The question addressed here is at which thickness of a film with (0001) faces the band gap of SiO2 (P3_221) reaches 5.539 eV, within 0.010 eV, and it is answered by HSE06@PBE calculations in GPAW. Structural relaxation had been performed earlier with PBEsol, and the resulting crystal structures were used as they were. Calculations are available only at 5.5, 7.3, 9.1 and 10.9 Å, so the answer can be given only in terms of these settings.

The search begins at 5.5 Å, where the calculation yields 5.424 eV.

The opening run used a setting at the limit of the range, and its value turned out to be too low. This left only one side of the range open, so the search moved on to 7.3 Å, where the value was 5.543 eV.

The result is thus within the tolerance, which concludes the search after two runs.